From a set of 11 crystals that contain rubidium, a crystal with a Debye temperature of 107.34 K, within 10.00 K, is to be found. For this, PBEsol calculations in VASP 6.6.1 are carried out on one candidate after another.

The following table gives, for each candidate, the mean nearest-neighbour distance taken from earlier calculations.

```
candidate         structure  mean nearest-neighbour distance (Å)
CsRb3Br4              Pm-3m                                3.477
CsRb3I4               Pm-3m                                3.701
RbTlO2                 R-3m                                2.456
RbLiTa2O6             Fm-3m                                2.156
RbPbI3     cubic perovskite                                3.373
RbKCd2F6              Fm-3m                                2.387
Cs3RbCl4              Im-3m                                3.493
RbPTeH2O3                Cm                                1.583
RbHf2InO6            P4/mmm                                2.148
Rb3KF4                Pm-3m                                2.773
RbH               rock salt                                2.964
```

Earlier results for crystals that contain rubidium show that those with a larger mean nearest-neighbour distance mostly have a lower Debye temperature. This guides the choice of candidates.

The first crystal taken up is RbTlO2, and its Debye temperature is found to be 252.88 K. This is above the target, so a crystal with a larger mean nearest-neighbour distance is taken next. The choice is RbH, whose mean nearest-neighbour distance is 2.964 Å, and it gives 202.07 K. Because the result lies above the target, the choice falls on a crystal with a larger mean nearest-neighbour distance, namely RbPbI3 (3.373 Å). The calculated value is 112.31 K. With this result inside the tolerance, the search identifies this crystal as the one sought.